Goal: a formation energy of −0.7838 eV/atom (within 0.0060 eV/atom) for BaAg2GeS4 (I-42m), to be reached by adjusting the share of S replaced by Se. All runs used PBEsol in VASP. The runs were limited to 0, 25, 50, 75 and 100 %. No other settings were possible.

Started at 100 %. Result: −0.6930 eV/atom. The result of the first run, made at an end of the range of settings, was too high. That left only the settings on one side. 75 % was tried next and gave −0.7165 eV/atom.

Fitting a straight line to the last two runs gave about 3 %. The closest setting on hand, 0 %, was run next and gave −0.8035 eV/atom. A linear estimate placed the target at about 17 %. The run was made at 25 % instead, as the nearest possible setting, and gave −0.7714 eV/atom. No setting met the target of −0.7838 eV/atom. The neighbouring settings 0 % and 25 % bracketed it, but neither result was within the tolerance. The closest was 25 %, with −0.7714 eV/atom. A straight line between the two results reached the target at about 15 %.